Which strain along [010] under uniaxial stress gives MnZnSb2O7 (C2) a uniaxial stress of 0.3 GPa, within 0.1 GPa? Calculations with PBE in VASP 6.6.1 will tell us. Our options for the calculation are -1.6, -0.8, +0.8 and +1.6 %. Any answer has to be one of these.

Starting with +1.6 %, the result is 0.6 GPa.

So far the result is too high. We know that more stretching needs more tensile stress. That points us to -0.8 %, which comes out at -0.3 GPa.

Put a straight line through the last two results and it crosses the target around +0.80 %. The closest setting on offer is +0.8 %, which gives 0.3 GPa.

Close enough to 0.3 GPa, and the search ends after three runs.

All the runs just described are collected below, in the order they were carried out.

| strain (%) | uniaxial stress (GPa) |
|---|---|
| 1.6 | 0.6 |
| -0.8 | -0.3 |
| 0.8 | 0.3 |